We searched for the strain along [110] under uniaxial stress that brought the uniaxial stress of ScAlGaN3 (I4mm) to -2.87 GPa, within 0.60 GPa, using MACE-MPA-0 calculations in MACE 0.3.16. Only the settings -3, -1.5, +1.5 and +3 % were accessible to the calculations.

The first run, at +1.5 %, gave 2.90 GPa.

The value at that point was too high. Since more stretching needs more tensile stress, the next run used -1.5 %, which gave -3.22 GPa. With this result inside the tolerance, the search was complete after two runs.